**Picking out a crystal of wanted minimum direct gap from crystals that contain zirconium**

Among 10 crystals that contain zirconium, we look for a minimum direct gap of 5.782 eV within 0.100 eV. Candidates are run one after another with optB88-vdW in VASP. Geometries were relaxed with PBE+D3(BJ) before the runs reported here.

For guidance, the known mean atomic mass of every candidate is listed here.

| candidate | structure | mean atomic mass (u) |
|---|---|---|
| ZrHfCl8 | P2 | 55 |
| ZrHfBr8 | P2 | 91 |
| ZrHfI8 | P2 | 128 |
| ZrHfSeS3 | Cm | 74 |
| ZrGeTe4 | Cmc2_1 | 112 |
| ZrPtSe2S2 | P3m1 | 85 |
| ZrHfF8 | P2 | 42 |
| ZrHfS4 | P2/m | 66 |
| Zr2SeS3 | P3m1 | 60 |
| ZrCl4 | P2/c | 47 |

Guiding the search is a trend seen earlier in crystals that contain zirconium, whose members with a higher mean atomic mass mostly show a smaller minimum direct gap.

Starting from ZrCl4, the calculated minimum direct gap is 3.563 eV. Since the result falls short, the next pick has a lower mean atomic mass: ZrHfF8 at 42 u, yielding 5.816 eV. This crystal is the one sought, so the search ends after two runs.